How the pressure can bring ZnSiN2 (R3m) to a wanted volume per atom

This part of the report searches for the pressure that gives ZnSiN2 (R3m) a volume per atom of 10.18 Å³, within 0.03 Å³, based on calculations with PBEsol in the unnamed plane-wave code. Only the settings 0, 5, 10 and 15 GPa were available for the runs.

Starting at 10 GPa, the calculation returns 9.94 Å³. It is known that pressure lowers the volume per atom. As the current value was too low, this pointed towards 0 GPa, and that run returned 10.43 Å³.

From a linear estimate based on the last two runs, the target should be reached at about 5.1 GPa. Running at the nearest available setting, 5 GPa, gives 10.16 Å³. Since this result lies within the tolerance, the search was complete after three runs.